Using MACE-MPA-0 in MACE, I searched 11 crystals of space group P4/mmm that contain ruthenium for a bulk modulus of 392 GPa, within 5 GPa, one calculation at a time. Here is the formation energy of each candidate, as found in earlier calculations.

```
candidate  formation energy (eV/atom)
Ba2TiRuO6                      -2.546
TaCo2Ru                        -0.213
Ta3GaRu2                       -0.253
TaCoRu2                        -0.185
Sr2RuSnO6                      -2.094
IrRu                           -0.016
Ca2TiRuO6                      -2.531
Sc3AuRu2                       -0.702
KLaTiRuO6                      -2.516
Ba2NbRuO6                      -2.454
TiRu2W                         -0.294
```

To pick the next candidate, I leaned on a pattern seen in earlier results for crystals of space group P4/mmm that contain ruthenium: where the formation energy is higher, the bulk modulus is mostly higher as well.

The first candidate is Ca2TiRuO6, and its bulk modulus comes out as 176 GPa.

Falling short of the target, I turned to a crystal with a higher formation energy, IrRu at -0.016 eV/atom. It gives 392 GPa.

So this is the crystal the search was meant to find.